## Screening crystals that contain scandium for a particular effective hole mass

The task is to find, among 13 crystals that contain scandium, one whose effective hole mass equals 0.40 mₑ to within 0.07 mₑ. Candidates are calculated one after another with LDA, using GPAW.

Earlier calculations provide the band gap of each candidate, as listed below.

```
candidate	band gap (eV)
ScAgI4 (P2/m)	0.62
ScInN2 (R-3m)	1.81
ScNbO4 (P-4m2)	1.87
ScGaAsP (R3m)	0.66
ScZnAlO4 (Imma)	3.60
ScTaSi2O8 (I-4m2)	3.74
Sc2Si2O7 (Fd-3m)	3.86
Sc3AlInN5 (Imm2)	0.75
LaScO3 (P3m1)	3.55
Sc2CS (R3m)	0.67
Ca2ScTaO6 (Fm-3m)	3.12
Ca2ScTaO6 (P4/mmm)	1.89
ScAlGaN3 (P3m1)	1.28
```

Among crystals that contain scandium, previous calculations indicate that a larger band gap usually goes with a larger effective hole mass. This trend informs which candidate to examine next.

Beginning with Sc2Si2O7, the effective hole mass is found to be 1.39 mₑ. Since the value is too high, the next candidate should have a smaller band gap. ScInN2, with 1.81 eV, gives 0.40 mₑ. This is the crystal the search was meant to find, and it took two runs to reach it.